## Screening crystals of space group C2/m that contain oxygen for a target minimum direct gap

We search 12 crystals of space group C2/m that contain oxygen for one with a minimum direct gap of 7.4 eV, give or take 0.2 eV, running G0W0@PBE in VASP for one candidate at a time. We take structures that were relaxed beforehand with PBE, not with the method of these calculations. For guidance we list the known mean atomic mass of each candidate:

```
candidate  mean atomic mass (u)
Hf3SiO8                   57.63
MgSiO3                    20.08
ZrHfGe2O8                 45.25
MgZnO2                    30.42
HfSiSn2O8                 47.67
LaTaPb2O6                 83.03
Y2Si2O7                   31.45
Ti3SiO8                   24.97
Sc2Si2O7                  23.46
Si3SnO8                   27.58
In2Si2O7                  36.16
ZrSiSn2O8                 40.39
```

For crystals of space group C2/m that contain oxygen, earlier results link a higher mean atomic mass to a smaller minimum direct gap in most cases. That guides which candidate comes next. We start with ZrSiSn2O8 and get 3.7 eV. The result lies below the target. Next is MgSiO3, whose mean atomic mass is lower (20.08 u), and it yields 7.5 eV. The result meets the target of 7.4 eV, so this crystal is the answer.